Search among crystals that contain boron for a set volume per atom

Which of 14 crystals that contain boron has a volume per atom of 13.307 Å³, to within 0.500 Å³? Each candidate is calculated in turn with r2SCAN-L in VASP 6.6.1. Known values of mean atomic mass for the candidates are as follows.

| candidate | structure | mean atomic mass (u) |
|---|---|---|
| Cr8B3C | P422 | 38.37 |
| AlAg2BSe4 | I-4 | 71.18 |
| B4PN3 | P3m1 | 14.53 |
| Cr2B | I4/mcm | 38.27 |
| B5As4P | R3m | 38.47 |
| GaIn4B3Sb8 | P3m1 | 95.97 |
| AlGaB2N4 | R3m | 21.79 |
| Cr8BC3 | P422 | 38.57 |
| HfB2 | P6/mmm | 66.70 |
| B5SbAs4 | R3m | 47.55 |
| Al2BAs3 | P3m1 | 48.26 |
| Cr4BC | I422 | 38.47 |
| AlAu2BSe4 | I-4 | 93.45 |
| B3Sb2P | Cmc2_1 | 51.15 |

The choice is guided by earlier results for crystals that contain boron: in these, the volume per atom is mostly larger where the mean atomic mass is higher.

First, AlAg2BSe4 is calculated: 22.037 Å³. Since this lies above the target, the next candidate is B5As4P, with a lower mean atomic mass of 38.47 u. It gives 13.358 Å³. The search is complete after two runs, as this is the crystal sought.